This memo records a search for the biaxial strain in the (0001) plane at which WTe2 (P6_3/mmc) has a band gap of 0.57 eV, within 0.01 eV, using PBE+rVV10L in VASP. The accessible settings are limited to -4.5, -3, -1.5 and 0 %.

The first run, at 0 %, gives 0.78 eV. First run at an extreme setting: value too high. Remaining settings are all on one side. Next run: -3 %, result 0.63 eV. A straight line through the last two runs reaches the target at about -4.2 %. The nearest available setting is -4.5 %, which gives 0.57 eV. The target of 0.57 eV is met within tolerance, and the search stops here.